At which biaxial strain in the (001) plane does the band gap of Sr2HfTiO6 (P4/m) come to 2.466 eV, within 0.006 eV? I answered this with PBE calculations in Quantum ESPRESSO. The available settings are -1.5, -0.75, 0, +0.75 and +1.5 %. No runs are possible between or beyond these values.

The search began at 0 %, with a result of 2.432 eV. The value is too low, and one run alone does not show the direction. A second run at +0.75 % gave 2.402 eV. A straight line through the last two runs reaches the target at about −0.85 %. The nearest setting available is −0.75 %, and it gave 2.463 eV. Since this lies within the tolerance, no further runs were needed. The search took three runs in total.